We looked for the pressure at which the volume per atom of PbTiO3 (cubic perovskite) comes to 11.7 Å³, allowing a tolerance of 0.1 Å³. Each run used MACE-MPA-0+D3(BJ) in MACE. Calculations are available only at the following settings: 0, 2.5, 5, 7.5 and 10 GPa.

The first run, at 5 GPa, gives 12.0 Å³. The value so far is too high. Since pressure lowers the volume per atom, the next setting to try is 7.5 GPa, which gives 11.9 Å³. A straight-line estimate through the last two runs lands at about 12.5 GPa. Since 10 GPa is the nearest available setting, that was run next, giving 11.7 Å³. That is close enough to the target of 11.7 Å³, and the search ends.

The following table gathers the runs described above, listed in the sequence in which they were made.

```
pressure (GPa)  volume per atom (Å³)
5                               12.0
7.5                             11.9
10                              11.7
```